The aim is to find the biaxial strain in the (0001) plane at which ZnS (wurtzite) attains a strain normal to the plane of -1.3 % (tolerance 0.1 %). Calculations with PBE in SIESTA are used to answer this. Calculations are available only at the following settings: -2, -1, +1 and +2 %.

The run at +1 % returns -0.6 %.

At this stage the result is too high. It is known that a crystal that is stretched in a plane usually gets thinner across it. The search therefore moves to +2 %, where the value is -1.3 %. This meets the target within the tolerance. The search concludes after two runs.